Among 10 crystals that contain gallium, I wanted one with a band gap of 1.43 eV, to within 0.06 eV. The band gap was calculated with PBEsol in Quantum ESPRESSO for one candidate at a time. Structure relaxation was done earlier with LDA, and I kept those structures here. The table below lists the mean atomic mass of each candidate, which was already known.

```
candidate     structure  mean atomic mass (u)
ZnGa2Se2S2         Cmm2                    61
AlGaIn2As4         Pmm2                    78
Sc3Ga3In2         P-6m2                    72
ScAlGaN3           Imm2                    31
Ga2SbAs             R3m                    84
Ga2O3              C2/m                    37
AlGaIn2Sb3As       Pmm2                    96
GaInSb2           P-4m2                   107
AlGa3Sb4            R3m                    90
GaCuSe2        I4_1/amd                    73
```

I chose the next candidate using a trend from earlier results for crystals that contain gallium: where the mean atomic mass is higher, the band gap is mostly smaller. I started with Ga2SbAs, which gives 0.00 eV. Below the target, so I went to a lower mean atomic mass. ScAlGaN3 (31 u) gives 1.60 eV. Drawing a straight line through the last two results points to a mean atomic mass near 37 u. I ran Ga2O3, with 37 u, and got 2.48 eV. Ga2O3 did not follow the rule of thumb and moved away from the target, so mean atomic mass alone does not decide it. The search goes on. Since the result is above the target, I picked ZnGa2Se2S2, with a higher mean atomic mass of 61 u. Its result is 1.39 eV. This is the crystal I was looking for, so the search ends here.